Which of the crystals that contain zinc has the wanted band gap

There are 10 crystals that contain zinc to choose from. We look for one with a band gap of 0.5 eV, within 0.1 eV, calculating one candidate at a time with WC in FLEUR. The crystal structures had been relaxed beforehand with a different method, LDA. The table below lists the mean atomic masses of the candidates, which are already known.

\begin{tabular}{lr}
\hline
candidate & mean atomic mass (u) \\
\hline
Zn2TeSe (P3m1) & 84 \\
ZnGeN2 (R3m) & 42 \\
ZnCu2GeTe4 (I-42m) & 97 \\
ZnHgSe2 (R3m) & 106 \\
Cs2ZnS2 (Ibam) & 79 \\
ZnCdSeS (R3m) & 72 \\
Mg2ZnO3 (P-3m1) & 27 \\
MgZnO2 (P4/mmm) & 30 \\
Zn2Co4AgAu (P2/m) & 84 \\
TmZn (CsCl type) & 117 \\
\hline
\end{tabular}

Among crystals that contain zinc, a higher mean atomic mass has in earlier results mostly gone together with a smaller band gap. The search draws on this tendency. A first calculation for ZnHgSe2 gives a band gap of 0.0 eV. Too low a result points to a crystal with a lower mean atomic mass. The choice is ZnCu2GeTe4, with 97 u. It yields 0.0 eV. This is too low, so a crystal with a lower mean atomic mass comes next. It is Zn2TeSe, with a mean atomic mass of 84 u, and it gives 0.5 eV. This lies within the tolerance. This crystal is the one that was sought.